Finding the biaxial strain in the (0001) plane at which ZnS (wurtzite) attains a chosen volume per atom

This section concerns the biaxial strain in the (0001) plane needed for the volume per atom of ZnS (wurtzite) to reach 19.57 Å³, within a tolerance of 0.07 Å³. I ran MACE-MPA-0 calculations in MACE 0.3.16 at successive settings. Calculations can be carried out only at the following settings: -2.4, -1.2, 0, +1.2 and +2.4 %.

The initial calculation at +2.4 % resulted in 20.97 Å³. The value obtained so far was too high. Since stretching a crystal usually gives it more volume, I chose 0 % as the next setting, which gave 20.27 Å³. From a linear estimate through the last two points, the target should lie at roughly -2.4 %. I chose -2.4 % as the nearest available setting, which gave 19.59 Å³. The result agrees with the target within the tolerance, and the search was complete after three runs.